# Finding the biaxial strain in the (001) plane that gives FeC5O5 (C2/c) its wanted density

Calculations with PET-OMat-S+D3(BJ) in UPET tell us at which biaxial strain in the (001) plane the density of FeC5O5 (C2/c) equals 1.82 g/cm³ within 0.01 g/cm³. Only the settings -2, -1, 0, +1 and +2 % are available for a run, and the search stays within them.

The first run, at +1 %, gives 1.85 g/cm³. So far the value is too high. We know that stretching a crystal usually lowers its density. This points to +2 % as the next setting, and it yields 1.82 g/cm³. This lies within the tolerance, so the search stops after two runs.